**Searching among crystals of space group R3 for a target formation energy**

This section identifies a crystal among 10 crystals of space group R3 whose formation energy equals -2.2474 eV/atom within 0.0600 eV/atom. Each candidate is calculated in turn with vdW-DF-cx in SIESTA 5.4.2.

For each candidate, the mean nearest-neighbour distance is known from earlier calculations, as the following table shows.

```
candidate  mean nearest-neighbour distance (Å)
Sc2I3Br3                                  2.73
Li2ZrWO6                                  1.96
Li2TaSbO6                                 1.98
TiGa3O6                                   1.96
TiAl3O6                                   1.89
GaIn3Se6                                  2.66
AlGaIn2O6                                 1.97
Li2BiSbO6                                 2.07
Al3GaO6                                   1.88
TiIn3O6                                   2.06
```

The choice follows a trend from earlier results: among crystals of space group R3, a larger mean nearest-neighbour distance mostly comes with a higher formation energy.

1. Our first calculation, for Sc2I3Br3, gives -2.0933 eV/atom.
2. The value exceeds the target. We therefore choose GaIn3Se6, whose mean nearest-neighbour distance is smaller at 2.66 Å, and obtain -0.4974 eV/atom.
3. GaIn3Se6 departs from the expected trend and moves the value away from the target. Other factors than the mean nearest-neighbour distance play a role, and the search continues. Since the result is too high, the next candidate has a smaller mean nearest-neighbour distance. Li2ZrWO6 (1.96 Å) gives -2.7580 eV/atom.
4. From a straight line through the two most recent results, the target corresponds to a mean nearest-neighbour distance of about 2.12 Å. The closest remaining crystal is Li2BiSbO6 (2.07 Å), with a result of -1.4542 eV/atom.
5. A linear estimate from the last two results places the target near a mean nearest-neighbour distance of 2.00 Å. The nearest remaining candidate, Li2TaSbO6 with 1.98 Å, yields -2.2457 eV/atom.

The crystal thus meets the target of -2.2474 eV/atom, and no further candidate is needed.